Task: among 11 crystals that contain arsenic, find one with a minimum direct gap of 1.7 eV ± 0.1 eV. Each candidate is calculated separately with PBE0@PBE in GPAW 26.7.0. Geometries come from an earlier relaxation with PBEsol. For all candidates, the mean atomic mass is known in advance:

| candidate | structure | mean atomic mass (u) |
|---|---|---|
| Ca3SbAs | Pm-3m | 63 |
| AlGa2AsP2 | Cm | 51 |
| LiAsF6 | R-3 | 24 |
| Ga4SbAsP2 | I-4 | 67 |
| AlInAsP | Pmm2 | 62 |
| GaInAsP | Pmm2 | 73 |
| Zn2As2O7 | C2/m | 36 |
| Ba2AsCl | R-3m | 96 |
| Ga3AsP2 | I-4m2 | 58 |
| Al4SbAsP2 | Pmm2 | 46 |
| AlGaIn2As3P | Cm | 73 |

Guide for the choice: in earlier results for crystals that contain arsenic, the minimum direct gap was mostly smaller where the mean atomic mass was higher.

1. The calculation for Zn2As2O7, the first candidate, yields 4.9 eV.
2. The result is above the target. We move to a higher mean atomic mass and take Ga4SbAsP2 (67 u), which gives 2.1 eV.
3. The value exceeds the target, so the next candidate has a higher mean atomic mass. GaInAsP, at 73 u, gives 1.6 eV.

This is the crystal that was looked for. Total: three runs.